For Bi2Sb2Te5Se (single layer), which strain along a shortest lattice vector under uniaxial stress brings the electron affinity to 4.57 eV, within 0.01 eV? We calculate it with PBEsol, using VASP. The settings we can actually compute are 0, +0.75, +1.5 and +3 %, and no others.

At 0 % the result is 4.52 eV.

The first run used a setting at the end of the range. Its result was too low. Only settings on one side remain. The next run uses +0.75 %. It gives 4.57 eV.

That lands within the tolerance around the target 4.57 eV, and we stop.